### Using biaxial strain in the (001) plane to steer CoNi2RuGe4 (Pm) toward a chosen volume per atom

The aim is to find the biaxial strain in the (001) plane at which CoNi2RuGe4 (Pm) has a volume per atom of 13.9 Å³, to within 0.1 Å³. The runs use PBEsol in the unnamed code. Only the settings -1.5, 0, +1.5 and +3 % are available, so the search is limited to these values.

First setting: 0 %. Result: 13.4 Å³. So far the result is too low. We know that stretching a crystal usually gives it more volume, so the next run uses +3 %. It gives 13.9 Å³. The result matches the target within the tolerance, so we stop here.